I want to find the share of Zn replaced by Mg at which the electronic permittivity of ZnS (zinc blende) reaches 4.429, within 0.100, using PBE calculations in VASP. For this, I am restricted to runs at 0, 25, 50, 75 and 100 %.

First setting tried: 0 %. Result: 5.924. My starting point was already at the end of the range, and the result there was too high. That leaves only one direction to go, so the next run was 50 %, which gave 4.893. The linear estimate from the last two runs is about 73 %. I used 75 %, the closest setting, and got 4.438. That matches 4.429 within tolerance. Done.